## The biaxial strain in the (001) plane that gives NiPtGe2 (Pmc2_1) a chosen density of states near the Fermi level

This entry records a search for the biaxial strain in the (001) plane at which NiPtGe2 (Pmc2_1) attains a density of states near the Fermi level of 0.34 states/eV per atom to within 0.01 states/eV per atom, using PBE in VASP. Calculations for this entry are available only at 0, +1.2, +2.4 and +3.6 %.

A first calculation at 0 % returns 0.28 states/eV per atom.

The opening run sat at the end of the available range and fell short of the target. Only one direction is left to try, so +2.4 % follows, with a result of 0.34 states/eV per atom. This meets the target of 0.34 states/eV per atom within the tolerance, and the search is complete.